Calculations with PBEsol in VASP 6.6.1 are used to find the strain along [110] under uniaxial stress for which Fe5Co6NiPt2 (P4mm) attains a density of 11.21 g/cm³, to within 0.01 g/cm³. The settings considered here are restricted to -1.5, 0, +1.5 and +3 %.

Starting at 0 %, the calculation gives 11.16 g/cm³. It is known that stretching a crystal usually lowers its density. With the current value too low, the calculation was therefore repeated at −1.5 %, which yielded 11.21 g/cm³. With this value, the target of 11.21 g/cm³ is met within the tolerance, so the search was ended after two runs.